Candidates: 13 crystals that contain yttrium. Wanted: a minimum direct gap of 0.8 eV, tolerance 0.1 eV. The minimum direct gap is computed candidate by candidate with RPBE in Quantum ESPRESSO. Structures come from an earlier relaxation with PBEsol. Each candidate's mean atomic mass is known in advance:

| candidate | mean atomic mass (u) |
|---|---|
| YSc2InN4 (R-3m) | 43.71 |
| Y2O3 (Pbcn) | 45.16 |
| Y2ScGaN4 (R3m) | 43.56 |
| Y2ScInN4 (C2/m) | 49.20 |
| Y2ScInN4 (R3m) | 49.20 |
| YV2BiO8 (I-4) | 43.98 |
| YV2InO8 (I-4) | 36.13 |
| Y2ScAlN4 (R3m) | 38.22 |
| YVO4 (I4_1/amd) | 33.97 |
| YTaO4 (P2/c) | 55.64 |
| Y2AgAuO4 (P-6m2) | 68.33 |
| YTaO4 (C2/c) | 55.64 |
| YScAl2N4 (P2/m) | 30.48 |

The search relies on earlier results for crystals that contain yttrium. In these, the minimum direct gap is mostly larger where the mean atomic mass is higher. Starting candidate: YTaO4 (P2/c), with 4.5 eV. The value is too high, so the search moves to a lower mean atomic mass. YScAl2N4 has 30.48 u, and its result is 0.8 eV. This crystal fits. The search is complete after two runs.